Worked exercise: finding the biaxial strain in the (0001) plane that gives Sc2GaInSe6 (R3) a chosen density

Our target is a density of 5.013 g/cm³ for Sc2GaInSe6 (R3), with a tolerance of 0.010 g/cm³. The quantity to vary is the biaxial strain in the (0001) plane. Calculations are done with SevenNet-0 in SevenNet. Runs are possible only at the settings -2, -1, 0, +1 and +2 %.

A first calculation at 0 % yields 5.057 g/cm³. The value so far is too high. We know that stretching a crystal usually lowers its density. This tells us which side to search. The next setting is +1 %, and it gives 5.009 g/cm³. The value matches the target within the tolerance. The search is complete after two runs.